The question was at which biaxial strain in the (100) plane the volume per atom of BiI (C2/m) reached 40.12 Å³, within 0.05 Å³. I answered it with calculations using PBE+D3(BJ) in GPAW. Runs were possible at 0, +0.8, +1.6 and +2.4 % and at no other settings.

The first run, at 0 %, gave 39.41 Å³. The result so far was too low, and stretching a crystal usually gives it more volume. That pointed to +1.6 % as the next setting, which gave 40.11 Å³. That matched the target of 40.12 Å³ within the tolerance, so I stopped.